Among 13 crystals that contain oxygen, is there one whose minimum direct gap comes to 2.23 eV, within 0.10 eV? The minimum direct gap of each candidate is worked out in turn, using r2SCAN in the unnamed code.

Earlier calculations already give the formation energy of each candidate, as the table below shows.

```json
[
  {"candidate": "TaAsP4O10", "structure": "Pc", "formation energy (eV/atom)": -1.77},
  {"candidate": "Na2MoO4", "structure": "spinel", "formation energy (eV/atom)": -2.24},
  {"candidate": "Lu2Si2O7", "structure": "P2_1/m", "formation energy (eV/atom)": -3.47},
  {"candidate": "Ba2TaBiO6", "structure": "C2/m", "formation energy (eV/atom)": -2.77},
  {"candidate": "HfSiO4", "structure": "Cmmm", "formation energy (eV/atom)": -3.13},
  {"candidate": "BaLiBiTeO6", "structure": "F-43m", "formation energy (eV/atom)": -1.76},
  {"candidate": "LiAuRe2O8", "structure": "I-4", "formation energy (eV/atom)": -1.51},
  {"candidate": "MgZnO2", "structure": "P-4m2", "formation energy (eV/atom)": -2.23},
  {"candidate": "ZrTiPb2O6", "structure": "P4mm", "formation energy (eV/atom)": -2.63},
  {"candidate": "WSnO5", "structure": "Pmc2_1", "formation energy (eV/atom)": -1.81},
  {"candidate": "Li2NbBiO6", "structure": "R-3", "formation energy (eV/atom)": -2.04},
  {"candidate": "ScTaPb2O6", "structure": "Pmm2", "formation energy (eV/atom)": -2.58},
  {"candidate": "MgV2O6", "structure": "C2/m", "formation energy (eV/atom)": -2.66}
]
```

For crystals that contain oxygen, past results indicate that the formation energy and the minimum direct gap tend to move in opposite directions. A higher formation energy therefore points to a smaller minimum direct gap, which informs the next choice.

Beginning with ZrTiPb2O6, we obtain a minimum direct gap of 3.38 eV. To bring the value down, the next choice has a higher formation energy: Li2NbBiO6, at -2.04 eV/atom, giving 2.19 eV. This crystal is the one the search set out to find.